At which pressure does the band gap of BiFeO3 (R3c) come to 2.29 eV, within 0.01 eV? This is determined here with mBJ calculations carried out in VASP. The crystal structures used here had been relaxed beforehand with PBE. It should be kept in mind that the runs are restricted to the settings 0, 2.5, 5, 7.5 and 10 GPa.

The initial run is made at 0 GPa and gives 2.37 eV.

With the first run at an extreme setting and its value too high, all remaining choices lay on one side. Of these, 2.5 GPa was taken next. Its result was 2.35 eV.

The last two runs define a straight line that crosses the target at about 10.0 GPa. Of the available settings, 10 GPa is closest, and it yields 2.22 eV.

Drawing a straight line through the last two runs places the target near 6.0 GPa. The closest setting that can be used is 5 GPa, and there the result is 2.31 eV.

The runs at 5 GPa and 10 GPa fall on either side of the target, and so 7.5 GPa, lying between them, is chosen next. It yields 2.26 eV.

Between the neighbouring settings 5 GPa and 7.5 GPa, the result passes through the target of 2.29 eV, but neither setting itself lies within the tolerance. A straight line between their results suggests the target would be reached at about 6.0 GPa. The closest actual result is that of 5 GPa, namely 2.31 eV.